### Screening crystals of space group R3 for a target formation energy

Using GPAW and PBEsol, the formation energy of 12 crystals of space group R3 is calculated candidate by candidate until one reaches -3.18 eV/atom within 0.10 eV/atom. Here are the candidates together with their volume per atom, taken from earlier calculations.

\begin{tabular}{lr}
\hline
candidate & volume per atom (Å³) \\
\hline
Os4Si3Ge & 13.65 \\
La2TiBiO6 & 15.70 \\
Si5Ge2SnC4 & 14.35 \\
GeSn6C5 & 17.57 \\
YAl3O6 & 9.67 \\
LiCuBi2S6 & 21.08 \\
Ti2ZnCdO6 & 10.94 \\
CsKSnH6O6 & 11.34 \\
Zn5CdO6 & 12.41 \\
Na2TaNbO6 & 11.88 \\
HfZn2GeO6 & 10.53 \\
Pd4Se3S5 & 17.79 \\
\hline
\end{tabular}

Here we rely on earlier results for crystals of space group R3, in which a larger volume per atom mostly goes together with a higher formation energy.

A first calculation on LiCuBi2S6 returns -0.21 eV/atom. To bring the value down, Os4Si3Ge is calculated (volume per atom 13.65 Å³, smaller): -0.27 eV/atom. To bring the result down, the search picks a crystal with a smaller volume per atom: YAl3O6 (9.67 Å³). It gives -3.15 eV/atom. This is the crystal we were looking for, so the search ends.